Selection of crystals that contain germanium by mean nearest-neighbour distance

Starting from 12 crystals that contain germanium, candidates were calculated one by one with MACE-MPA-0 in MACE 0.3.16 to find one with a mean nearest-neighbour distance of 2.08 Å, within 0.03 Å.

Each candidate's mean atomic mass was known beforehand, as listed here.

```
candidate   structure  mean atomic mass (u)
Ge2SnTe2Se       Imm2                 99.69
Pd2PtIrGe4         Pm                111.33
ZrGe2SnO6      P4/mmm                 45.12
Ge2PbS3          Immm                 74.77
NbGeO4           R-3m                 38.26
PdRuGe         P4/nmm                 93.37
MnGeS2           C2/m                 47.92
PdPt3SiGe        Pmma                132.06
TiFe6Ge6       P6/mmm                 62.98
SrCaGe2O6      P4/mmm                 36.90
ZrGeO4           P2/c                 37.98
ZrHf2GeSe8        R3m                 96.05
```

For crystals that contain germanium, earlier results indicated that the mean nearest-neighbour distance is mostly larger where the mean atomic mass is higher. This was used to pick candidates.

1. First, MnGeS2 was calculated, giving 2.64 Å.
2. Since the value was too high, SrCaGe2O6 was calculated next, as its mean atomic mass of 36.90 u was lower. The result was 2.07 Å.

This crystal satisfied the target within the tolerance, and no further candidates were checked.